**Search for the biaxial strain in the (0001) plane that yields a target density in Ti3SiC2 (P6_3/mmc)**

This search addresses the biaxial strain in the (0001) plane at which Ti3SiC2 (P6_3/mmc) attains a density of 4.40 g/cm³ (tolerance 0.01 g/cm³), using MACE at the MACE-MPA-0 level. Runs could be performed at 0, +0.8, +1.6 and +2.4 % only.

A value of 4.36 g/cm³ results from the initial calculation at +2.4 %. Because stretching a crystal usually lowers its density and the current value was too low, +1.6 % was chosen for the next run, giving 4.40 g/cm³. The tolerance is therefore satisfied, and the search was completed after two runs.